**The elastic constant C11 of crystals of space group P3m1: finding a suitable crystal**

In this exercise, the elastic constant C11 of 14 crystals of space group P3m1 is calculated candidate by candidate with PBE in VASP, until one is found at 155 GPa within 4 GPa. The table below lists the volume per atom of the candidates, as obtained in earlier calculations.

```
candidate   volume per atom (Å³)
Si3GeSn2                   25.89
In3NiAg                    20.74
Be2HgTe2S                  23.96
GaIn2Sb2As                 32.07
GaIn2Sb3                   34.39
AlIn2As3                   27.48
Ga2SbP                     25.29
ZnBeTeSe                   23.17
AlInBi2                    36.57
SrZnAlSi2                  22.59
LuBiO3                     14.27
Cd4TeSe2S                  30.39
AlBAs2                     18.65
Zn2CdO3                    13.82
```

Among crystals of space group P3m1, a larger volume per atom has mostly gone together with a lower elastic constant C11 in earlier results. We use this tendency to choose among the candidates.

We begin with AlInBi2, for which the calculation gives 58 GPa.

This is too low, so a crystal with a smaller volume per atom is taken next: In3NiAg, with a volume per atom of 20.74 Å³. It gives 92 GPa.

As the result is too low, we proceed to Zn2CdO3, whose volume per atom of 13.82 Å³ is smaller. The calculation gives 156 GPa.

This meets the requirement, and the search is complete after three runs.